The aim is to find, among 14 crystals of space group P-6m2, a crystal whose maximum zone-centre phonon frequency without LO shift is 207 cm⁻¹ within 20 cm⁻¹. We calculate one candidate after another, using SevenNet-0 in SevenNet.

Before starting, we gather the bulk moduli of the candidates from earlier calculations, as shown in the table below.

```
candidate   bulk modulus (GPa)
Zr4AlPb                  91.55
Gd2GaAu2Sb               72.77
In2CdSnO6               118.89
Zr4AlGaC2               119.52
ZrHfN2                  257.27
Zn2PBr                   54.06
TaNbN2                  327.21
Zr2V                     98.80
Ta2CO                   234.20
Sc2AlInO6               170.12
Co3Pd                   174.87
Zr3MoN4                 240.40
TaNb5N6                 309.80
YAlNi4                  136.47
```

Previous results for crystals of space group P-6m2 point to a simple trend, in which those with a higher bulk modulus mostly also have a higher maximum zone-centre phonon frequency without LO shift. The choice of candidates follows this trend.

Starting with Co3Pd, we get 301 cm⁻¹.

Too high, so we move to a lower bulk modulus and try Zr4AlGaC2 (119.52 GPa). Its result is 499 cm⁻¹.

The rule of thumb fails for Zr4AlGaC2, whose result lies further from the target. So the bulk modulus is not all that counts. We continue. To bring the result down, we choose Zn2PBr, whose bulk modulus is lower at 54.06 GPa. The calculation gives 214 cm⁻¹.

This is the crystal we were looking for, and the search ends here.